Identification of a crystal with a specified phonon-limited resistivity at 300 K among crystals of three elements

This record covers a search among 12 crystals of three elements for a phonon-limited resistivity at 300 K of 8.2 μΩ cm within 1.0 μΩ cm. The phonon-limited resistivity at 300 K of each candidate was calculated individually, using r2SCAN in the unnamed plane-wave code.

Previously calculated Drude plasma energies of the candidates are listed below.

```
candidate	structure	Drude plasma energy (eV)
Ta2WMo3	P4/mmm	7.0
Ti2InN	R3m	3.4
Al2RhIr	Heusler	4.7
Al3RhRu2	Cmmm	6.4
ZrTi2C3	Immm	3.5
AlCuRh	half-Heusler	5.5
ZrVC2	P-6m2	3.6
Ta3MoSi2	Fmm2	3.8
Al3NiRu2	P4/mmm	5.5
TiTa2Mo3	P4/mmm	7.4
Al3AuRu2	P4/mmm	5.3
HfTaSi	Fmmm	4.0
```

Previous results for crystals of three elements had shown that a higher Drude plasma energy was mostly accompanied by a lower phonon-limited resistivity at 300 K, and the next pick was based on this. The initial candidate, HfTaSi, yielded a phonon-limited resistivity at 300 K of 28.0 μΩ cm. With the result too high, the search moved to a higher Drude plasma energy: AlCuRh (5.5 eV), which gave 22.7 μΩ cm. Too high. The next candidate, Ta2WMo3, had a higher Drude plasma energy (7.0 eV) and gave 4.5 μΩ cm. A straight-line estimate through the two latest results pointed to a Drude plasma energy near 6.7 eV. Among the candidates left, Al3RhRu2 (6.4 eV) was closest. Its result was 8.1 μΩ cm. The requirement was met, and no further crystals were examined.